Problem: for MgZn2CdO4 (P3m1), which biaxial strain in the (0001) plane brings the strain normal to the plane to -1.7 % within 0.2 %? Each trial is a PBEsol calculation in VASP 6.6.1. Runs are possible only at -1.5, -0.75, +0.75 and +1.5 %.

The first run, at -1.5 %, gives 1.5 %.

Because a crystal that is stretched in a plane usually gets thinner across it, a result that is too high calls for -0.75 % next. It gives 0.7 %.

Drawing a straight line through the last two points puts the target near +1.50 %. We run the nearest setting, +1.5 %, and get -1.6 %.

This matches -1.7 % within the tolerance, which ends the search.

All runs described above appear in the table below, in the sequence in which they were carried out.

| strain (%) | normal strain (%) |
|---|---|
| -1.5 | 1.5 |
| -0.75 | 0.7 |
| 1.5 | -1.6 |